We determine the pressure for which the density of HfSnSe4 (P-4m2) comes to 7.18 g/cm³, within 0.01 g/cm³, by a sequence of calculations with PBEsol in VASP. At settings other than 0, 0.5, 1, 1.5 and 2 GPa, no runs could be done.

A first run is made at 0 GPa. It gives 6.98 g/cm³.
It is known that pressure raises the density. With the current value too low, the search therefore moves to 1 GPa, where the result is 7.09 g/cm³.
By a linear estimate based on the last two runs, the target lies at about 1.82 GPa. The next run is therefore at 2 GPa, with the result 7.18 g/cm³.
The result therefore agrees with the target of 7.18 g/cm³ within the tolerance, and no further run is needed.